At which strain along [001] under uniaxial stress does the mean nearest-neighbour distance of TaVWN3 (Amm2) reach 2.150 Å, within 0.002 Å? PBEsol calculations in CP2K are used to find out. Runs are available only at -2.4, -1.2, 0, +1.2 and +2.4 %.

Run 1 at 0 %: 2.136 Å. The result so far is too low. Since stretching a crystal usually moves its atoms apart, the next run uses +2.4 %, which gives 2.151 Å. The value falls inside the tolerance, and the search ends here. By interpolation between runs, a value of exactly 2.150 Å corresponds to about +2.24 %.